We looked for the share of Sb replaced by P at which GaIn3Sb4 (Amm2) has a maximum zone-centre vibration frequency of 189.2 cm⁻¹, to within 6.0 cm⁻¹, using MACE-MPA-0 in MACE. The possible settings were 0, 25, 50 and 75 %, and runs were restricted to these.

The first run, at 50 %, gave 292.4 cm⁻¹. Because the value was too high and one run gave no direction, we made a second run at 25 %. It came out at 285.2 cm⁻¹. The direction was right, but the step fell short. We went further, to 0 %, and got 188.1 cm⁻¹. The value was within the tolerance, so we stopped after three runs.